Here is how I searched the 10 crystals with the cubic perovskite structure for one with a lattice parameter a of 4.77 Å, to within 0.06 Å. Each lattice parameter a was calculated separately with PBE in VASP 6.6.1. The mean atomic mass, which did not need calculating, is given for each candidate in the table below.

<table>
<tr><th>candidate</th><th>mean atomic mass (u)</th></tr>
<tr><td>NbVTe3</td><td>105.33</td></tr>
<tr><td>ZnAuS3</td><td>71.71</td></tr>
<tr><td>SrAgI3</td><td>115.24</td></tr>
<tr><td>CuAuS3</td><td>71.34</td></tr>
<tr><td>LiBeF3</td><td>14.59</td></tr>
<tr><td>CrBiF3</td><td>63.59</td></tr>
<tr><td>CsRuSi3</td><td>63.65</td></tr>
<tr><td>BaCeO3</td><td>65.09</td></tr>
<tr><td>SrVO3</td><td>37.31</td></tr>
<tr><td>PdRuS3</td><td>60.73</td></tr>
</table>

Earlier results for crystals with the cubic perovskite structure show that those with a higher mean atomic mass mostly have a larger lattice parameter a, and I used this to guide the choice. For CrBiF3, the first one I calculated, the result was 4.67 Å. Since the result was below the target, I moved to CuAuS3, with a higher mean atomic mass of 71.34 u, and got 4.56 Å. Against expectation, the value for CuAuS3 drifted away from the target, a sign that the mean atomic mass is not all that matters. I went on searching. Since the result was below the target, I moved to ZnAuS3, with a higher mean atomic mass of 71.71 u, and got 4.82 Å. That makes this crystal the one being looked for, and the search stops here.